## Strain along [111] under uniaxial stress as a means of setting the transverse strain of Li3Ga (Fm-3m)

At which strain along [111] under uniaxial stress does the transverse strain of Li3Ga (Fm-3m) attain -0.064 %, within a tolerance of 0.010 %? This question is addressed by PBE calculations in GPAW. The available runs are restricted to settings of -1, -0.5, +0.5 and +1 %.

The search starts at -0.5 % and returns 0.062 %.

The value obtained so far is too high. Since a crystal that is stretched in one direction usually shrinks across it, the next run used +0.5 %, which gave -0.064 %. The result agrees with the target of -0.064 % within the tolerance, which concludes the search.